Target band gap of YGa3O6 (R3): scan over biaxial strain in the (0001) plane

Calculations with PBE in VASP 6.6.1 were run for YGa3O6 (R3) to find the biaxial strain in the (0001) plane giving a band gap of 2.75 eV, within 0.01 eV. Calculations were possible only at -3, -2, -1 and 0 %, so the search was restricted to these settings.

The first run, at 0 %, gave 2.65 eV. The first result, obtained at the end of the available range, was too low. Only one direction was left to search, and -2 % was tried next. It gave 2.83 eV. Drawing a straight line through the last two results gave about -1.1 % for the target. The run at -1 %, the nearest possible setting, gave 2.75 eV. This met the requirement, and no further runs were made.